### Finding a crystal with a set mean nearest-neighbour distance among crystals of two elements

The question for this entry: which of 14 crystals of two elements has a mean nearest-neighbour distance of 2.558 Å, within 0.030 Å? We calculate the mean nearest-neighbour distance with SevenNet-0 in SevenNet 0.13.0, one candidate at a time. The candidates and their known mean atomic mass are listed in the table below.

```
candidate             mean atomic mass (u)
CoRu (WC type)                          80
In2Au (antifluorite)                   142
AlPt3 (Cu3Au type)                     153
TiCd2 (P6_3/mmc)                        91
FeCo (R-3m)                             57
LuPd3 (Cu3Au type)                     124
HfOs (CsCl type)                       184
NaSb2 (cubic Laves)                     89
Mg3As2 (Pn-3m)                          45
Al3Ni2 (P4/mmm)                         40
TaW6 (C2/m)                            183
MgO (rock salt)                         20
TiN (rock salt)                         31
LaH3 (Fm-3m)                            35
```

Earlier results tell us that for crystals of two elements, the mean nearest-neighbour distance is mostly larger when the mean atomic mass is higher. That guides the choice here. First up is FeCo, with a result of 2.512 Å. To bring the value up we choose a higher mean atomic mass: CoRu has 80 u and gives 2.555 Å. This is within the tolerance, so the search ends with this crystal after two runs.